## Finding the biaxial strain in the (100) plane that gives MnFeNi2 (Pmmm) the wanted density of states near the Fermi level

Using RPBE in GPAW, we look for the biaxial strain in the (100) plane at which the density of states near the Fermi level of MnFeNi2 (Pmmm) equals 0.878 states/eV per atom to within 0.008 states/eV per atom. Keep in mind that the geometries come from a PBE relaxation carried out beforehand. Keep in mind that calculations are available only at -2, -1, 0, +1 and +2 %, so the answer has to be one of these settings.

We start at 0 % and obtain 0.826 states/eV per atom. This is too low, and one run does not tell us which way to go. A second run at +1 % gives 0.797 states/eV per atom. A linear estimate from the last two points puts the target near -1.8 %. We take the closest setting, -2 %, and obtain 0.903 states/eV per atom. A straight line through the last two runs reaches the target at about -1.3 %. The nearest available setting is -1 %, which gives 0.862 states/eV per atom. We have run out of settings. The results for -2 % and -1 %, two neighbours in the list, bracket the target of 0.878 states/eV per atom, but each misses it by more than the tolerance allows. The nearer one is -1 % with 0.862 states/eV per atom. Linear interpolation between the two suggests a value of about -1.4 % would hit the target.